Task: find the biaxial strain in the (0001) plane at which TaNbC2 (P-6m2) has a maximum zone-centre phonon frequency without LO shift of 720.34 cm⁻¹ ± 1.00 cm⁻¹, using LDA in VASP 6.6.1. No setting other than -2.4, -1.6, -0.8 and 0 % can be run.

Starting point: 0 %, giving 706.26 cm⁻¹. Since the first run, at an extreme setting, came out too low, the search can only move in one direction. -0.8 % is next and yields 714.11 cm⁻¹.

From a straight line through the last two points, the target lies at about -1.43 %. At -1.6 %, the nearest available setting, the run gives 720.81 cm⁻¹. That meets the target 720.34 cm⁻¹ within the tolerance. Search complete after three runs.